### Search among crystals of two elements for a set density

Among 12 crystals of two elements, we look for a density of 2.537 g/cm³ within 0.300 g/cm³, calculating one candidate after another with PBE in the unnamed code.

The following table gives the known mean atomic mass for all candidates.

```
candidate         mean atomic mass (u)
AlAs4 (F-43m)                     65.3
Mo5Si (P-3m1)                     84.6
SnSe (I4mm)                       98.8
RuC2 (I4_1/amd)                   41.7
TiAs3 (P6_3/mmc)                  68.2
NiN2 (Pnnm)                       28.9
CsMn2 (P6/mmm)                    80.9
Pt3I2 (P-3m1)                    167.8
NaIr (CsCl type)                 107.6
TiH5 (P4/mmm)                      8.8
CrC5 (F-43m)                      18.7
SiGe3 (P3m1)                      61.5
```

Among crystals of two elements, a higher mean atomic mass has mostly gone with a higher density in earlier results, and the search uses this as a guide.

1. We begin with SnSe, which gives 5.860 g/cm³.
2. To bring the value down, the next candidate has a lower mean atomic mass. This is SiGe3 at 61.5 u, giving 4.467 g/cm³.
3. Linear estimate from the last two results: a mean atomic mass of about 9.8 u. The nearest remaining candidate, TiH5 at 8.8 u, gives 1.992 g/cm³.
4. A linear estimate from the last two results gives a mean atomic mass of about 20.4 u. The closest remaining candidate is CrC5, at 18.7 u, which yields 2.605 g/cm³.

The result is close enough to 2.537 g/cm³, and this crystal completes the search.